## Candidates with a given minimum direct gap from crystals of three elements

This section looks for a crystal among 12 crystals of three elements whose minimum direct gap is 4.62 eV, within 0.20 eV. Candidates are calculated one after another with SCAN in VASP. Before these calculations, the crystal structures had been relaxed with r2SCAN.

The mean atomic mass is already known for every candidate and is listed below.

```
candidate  structure  mean atomic mass (u)
Cu3AgI4        P-43m                100.76
LaYO3           R-3c                 55.16
ZrHfO4        P4/nbm                 55.62
SiGeO4          Cmmm                 27.45
Si2GeO6         C222                 24.98
Mg2SeS            Cm                 39.91
HfGeO4        P6_3mc                 52.52
Cs2SeBr6       Fm-3m                 91.58
Sn9Pb3O16       C222                 69.50
In2AsP           R3m                 83.88
InTlSe2       I4/mcm                119.29
Cd2PbS3        P-3m1                 88.03
```

For crystals of three elements, earlier results suggest that the minimum direct gap is mostly smaller where the mean atomic mass is higher. Candidates are chosen with this in mind. The search begins with Cd2PbS3, which gives 1.66 eV. With the result too low, Mg2SeS follows, having a lower mean atomic mass of 39.91 u. It gives 3.57 eV. That is too low, so a crystal with a lower mean atomic mass comes next: Si2GeO6, with 24.98 u. It gives 5.31 eV. Following a straight line through the previous two results, a mean atomic mass of about 30.90 u should hit the target. The candidate nearest to that is SiGeO4 (27.45 u), giving 3.85 eV. No crystal was found. The search rule, together with the values computed so far, places the wanted mean atomic mass between 24.98 u and 27.45 u. None of the candidates not yet computed lies in this window. For reference, the nearest result was that of Si2GeO6: 5.31 eV.